Among 14 crystals of space group Cm, the aim is a band gap of 1.08 eV within 0.08 eV. Candidates are calculated one after another with PBE in Quantum ESPRESSO. Before these calculations, all structures had been relaxed with PBEsol.

The mean atomic mass, already known, is listed for each candidate below.

```json
[
  {"candidate": "Ga3In3Sb2As4", "mean atomic mass (u)": 91},
  {"candidate": "In2SbAs", "mean atomic mass (u)": 107},
  {"candidate": "YAl2Ga2InSb6", "mean atomic mass (u)": 94},
  {"candidate": "ScGa2In3As6", "mean atomic mass (u)": 82},
  {"candidate": "ZrHfN2O", "mean atomic mass (u)": 63},
  {"candidate": "MgZnO2", "mean atomic mass (u)": 30},
  {"candidate": "MgZnS2", "mean atomic mass (u)": 38},
  {"candidate": "Sr4MgTi3O10", "mean atomic mass (u)": 38},
  {"candidate": "GaIn4Sb2As3", "mean atomic mass (u)": 100},
  {"candidate": "MgZnSe2", "mean atomic mass (u)": 62},
  {"candidate": "Ni3Sn2Bi2", "mean atomic mass (u)": 119},
  {"candidate": "ZnCoO2", "mean atomic mass (u)": 39},
  {"candidate": "Ge2TeS", "mean atomic mass (u)": 76},
  {"candidate": "Sc4AlGa3N8", "mean atomic mass (u)": 33}
]
```

Among crystals of space group Cm, a higher mean atomic mass has mostly gone with a smaller band gap in earlier results, and the search uses this as a guide.

First comes Sr4MgTi3O10, whose band gap comes out as 0.00 eV.

For MgZnO2, chosen for its lower mean atomic mass of 30 u after a result that was too low, the calculation gives 2.04 eV.

A straight line through the last two results puts the target at a mean atomic mass of about 34 u. Of the candidates left, Sc4AlGa3N8 comes nearest (33 u), and it gives 0.81 eV.

After three runs, the search ends without a match. The results and the guiding rule place the mean atomic mass of the wanted crystal between 30 u and 33 u, but no candidate not yet tried lies in that interval. Closest result: Sc4AlGa3N8, with 0.81 eV.